# Maximum zone-centre phonon frequency without LO shift of Ga3InTe2Se2 (P3m1) as a function of biaxial strain in the (0001) plane

The aim was to find the biaxial strain in the (0001) plane at which the maximum zone-centre phonon frequency without LO shift of Ga3InTe2Se2 (P3m1) reached 294.7 cm⁻¹, within 0.5 cm⁻¹. This was answered with PBE+D3(BJ) calculations in GPAW 26.7.0. The set of settings was fixed in advance at -2.4, -1.6, -0.8 and 0 %, so runs could be made at these values only.

The first run, at −0.8 %, gave 291.0 cm⁻¹. Too low so far. One run alone could not show the direction, and a second was made at −2.4 %, with 297.8 cm⁻¹. A linear estimate from the last two runs put the target at about −1.67 %. The run was made at −1.6 %, the nearest available, and gave 294.5 cm⁻¹. The result fell within the tolerance, and no further runs were needed.

The following table lists the runs in the order they were made.

```
strain (%),"max. phonon at Γ, no LO shift (cm⁻¹)"
-0.8,291.0
-2.4,297.8
-1.6,294.5
```